## Candidates from crystals that contain sodium with a prescribed band gap

This section describes a search among 8 crystals that contain sodium for a band gap of 2.24 eV (tolerance 0.10 eV). Candidates were calculated sequentially with BLYP in SIESTA 5.4.2. The volume per atom of each candidate, as known from earlier calculations, is listed in the table below.

```
candidate,structure,volume per atom (Å³)
NaLiTaNbO6,C2,13.819
NaNbO3,R3c,12.755
Cs2NaFeF6,Fm-3m,17.594
NaTaO3,P4/mbm,12.528
Cs2NaCrF6,Fm-3m,17.419
Na2Li4HgPb,P4/mmm,21.380
Na2TaNbO6,R3,12.619
Na2SeO,P-6m2,20.576
```

Earlier results for crystals that contain sodium show that those with a larger volume per atom mostly have a smaller band gap, and this trend was used to guide the choice of candidates.

The calculation for Na2SeO, the first candidate, gives 0.18 eV.

As the result falls short of the target, we turned to NaLiTaNbO6, whose volume per atom is smaller (13.819 Å³). The calculated value is 3.65 eV.

From the last two results, a linear estimate gives a volume per atom of approximately 16.565 Å³. Among the candidates not yet calculated, Cs2NaCrF6 (17.419 Å³) is nearest, and its value is 2.27 eV.

This is the crystal sought, identified after three runs.